At what biaxial strain in the (001) plane does the minimum optical phonon frequency of TiNiSn (half-Heusler) come to 203 cm⁻¹, within a tolerance of 1 cm⁻¹? This is settled by calculations at the PBE level in VASP 6.6.1. Calculations are, however, available only at 0, +0.75, +1.5 and +2.25 %, so the answer must be drawn from these settings alone.

The first run, at 0 %, gives 215 cm⁻¹. +1.5 % is taken next, because the first run, made at the outermost setting, returned a value that was too high and so left only one direction open. The value at +1.5 % is 202 cm⁻¹. With the target met to within the tolerance, nothing further is required.